**Volume per atom of ScAgO3 (P6_3cm) as a function of pressure**

This section describes a search for the pressure that brings the volume per atom of ScAgO3 (P6_3cm) to 11.93 Å³, within 0.03 Å³. All runs use TPSS in VASP. Runs can be carried out at 0, 2, 4 and 8 GPa only.

At 0 GPa, the starting point, the calculation returns 12.52 Å³.

The present value is too high. As pressure lowers the volume per atom, the appropriate next setting is 4 GPa. The calculation at this setting gives 12.21 Å³.

The straight line through the two latest results crosses the target at about 7.6 GPa. Accordingly, the next run is made at 8 GPa, the closest available setting. It gives 11.95 Å³.

This is sufficiently close to 11.93 Å³, and the search concludes at this point.